Finding the pressure that gives Si5SnC4 (R3m) a wanted mean nearest-neighbour distance

The task: find the pressure at which Si5SnC4 (R3m) has a mean nearest-neighbour distance of 1.8887 Å, to within 0.0040 Å. Each run is a PBEsol calculation in VASP 6.6.1. The choice is limited to 0, 5, 10, 15 and 20 GPa, the only settings at which runs can be made.

The first run, at 10 GPa, gives 1.8733 Å. The current value is too low. Since pressure usually brings the atoms closer together, we choose 5 GPa, and the result is 1.8901 Å. This meets the target within the tolerance, and the search ends.